We are looking among 12 crystals that contain scandium for one with a density of 4.338 g/cm³, give or take 0.100 g/cm³. Each candidate is calculated separately with PBEsol in VASP 6.6.1. For all candidates the mean atomic mass is known in advance:

\begin{tabular}{lrr}
\hline
candidate & structure & mean atomic mass (u) \\
\hline
Ca2ScTaO6 & Fm-3m & 40 \\
ScRu & CsCl type & 73 \\
ScTaPb2 & Amm2 & 160 \\
Sc6InBiN8 & C2/m & 44 \\
ScNiAs & half-Heusler & 60 \\
YScInN3 & P3m1 & 48 \\
ScZr2CuO6 & I-42m & 39 \\
ScV2GaO8 & P-1 & 29 \\
Sc3Al4GaO12 & R3 & 25 \\
Y2Sc3Al3InN9 & P31m & 35 \\
Y6ScGaN8 & C2/m & 48 \\
ScB4P5 & R3m & 24 \\
\hline
\end{tabular}

Earlier results for crystals that contain scandium show that those with a higher mean atomic mass mostly have a higher density. We use this to choose the next candidate.

For ScTaPb2, the first candidate, the density is 11.960 g/cm³. Too high, which points to a lower mean atomic mass. Y2Sc3Al3InN9, at 35 u, gives 5.293 g/cm³. That is too high, so the next pick has a lower mean atomic mass: ScB4P5, at 24 u. It gives 3.053 g/cm³. The linear estimate from the last two results is a mean atomic mass of about 30 u. Of those left, ScV2GaO8 is nearest at 29 u: 4.713 g/cm³. Too high. We move to a lower mean atomic mass and take Sc3Al4GaO12, with 25 u, which gives 4.354 g/cm³. So this crystal is the one we were looking for.